**Adjustment of the biaxial strain in the (0001) plane for a chosen density of Al2AsP (R3m)**

Calculations with UPET at the PET-OMat-S level were used to find the biaxial strain in the (0001) plane for which the density of Al2AsP (R3m) lies within 0.008 g/cm³ of 2.831 g/cm³. Only a fixed set of settings could be run, namely 0, +1.2, +2.4 and +3.6 %.

I began at +1.2 %, which gave 2.941 g/cm³.

The last result was too high, and because stretching a crystal usually lowers its density, the following run used +3.6 %. It returned 2.836 g/cm³. With this value inside the tolerance, I ended the search, having made two runs.